## A screen of crystals that contain magnesium for a chosen formation energy

To find a crystal among 9 crystals that contain magnesium with a formation energy of -1.19 eV/atom to within 0.07 eV/atom, sequential PBE calculations were carried out in VASP 6.6.1. For each candidate, the mean nearest-neighbour distance had been obtained in earlier calculations. These values are shown below.

```
candidate  structure  mean nearest-neighbour distance (Å)
Mg4GeSnO8       P3m1                                1.926
Mg14SiPb        Amm2                                3.083
Mg7Te5Se2        R3m                                2.718
MgCdSeS         P3m1                                2.553
MgMnSe2           Cm                                2.562
Mg2CuO3         Immm                                2.117
MgCuAsBr      P4/mmm                                2.639
MgCdPb2O4         Pm                                2.104
Mg3ZnSe4       Pm-3m                                2.737
```

Among crystals that contain magnesium, a larger mean nearest-neighbour distance had mostly gone with a higher formation energy in earlier results, and this was used to select the next candidate. The first candidate was Mg2CuO3, with a calculated formation energy of -1.93 eV/atom. The value lay below the target, and the search moved to a larger mean nearest-neighbour distance. The candidate MgMnSe2, with a mean nearest-neighbour distance of 2.562 Å, gave -0.83 eV/atom. A straight line through the last two results placed the target at a mean nearest-neighbour distance of about 2.416 Å. Of the remaining candidates, MgCdSeS came closest, with 2.553 Å, and gave -0.98 eV/atom. The interval from 2.117 Å to 2.553 Å in mean nearest-neighbour distance was indicated by the results and the search rule as the location of the wanted crystal. No untried candidate lay within it, so the search was closed. The closest computed value was that of MgCdSeS, -0.98 eV/atom.